## Share of N replaced by C as a control on the density of Ta2N (P-31m)

The task is to find the share of N replaced by C at which Ta2N (P-31m) has a density of 15.2 g/cm³, to within 0.1 g/cm³. The calculations use PBEsol in the unnamed plane-wave code. The calculations can be set up for the following settings and no others: 0, 33.3, 66.7 and 100 %.

At 33.3 %, the first calculation yields 15.7 g/cm³. Since the value is too high and the direction is unknown, we try 66.7 %. This gives 15.5 g/cm³. The step helped but was too small. At 100 % the result is 15.2 g/cm³. This meets the target of 15.2 g/cm³ within the tolerance, and the search stops.

For reference, the runs described so far appear below in the order they were made.

<table>
<tr><th>share replaced (%)</th><th>density (g/cm³)</th></tr>
<tr><td>33.3</td><td>15.7</td></tr>
<tr><td>66.7</td><td>15.5</td></tr>
<tr><td>100</td><td>15.2</td></tr>
</table>